## Finding the share of Cu replaced by Ag that gives CuGePS (R3m) a chosen density

For CuGePS (R3m), I searched for the share of Cu replaced by Ag that gives a density of 4.64 g/cm³ within 0.01 g/cm³, using calculations with r2SCAN in the unnamed plane-wave code. I could only run the calculations at 0, 25, 50, 75 and 100 %.

For a starting point I chose 50 %. This gave 4.56 g/cm³. The first result was too low. To see which direction would bring it up, I also calculated at 25 % and got 4.49 g/cm³.

From a linear estimate based on the last two runs, the target should be at about 79 %. I ran the closest available setting, 75 %, and got 4.64 g/cm³. Since this lies within the tolerance, I took it as the final result and stopped.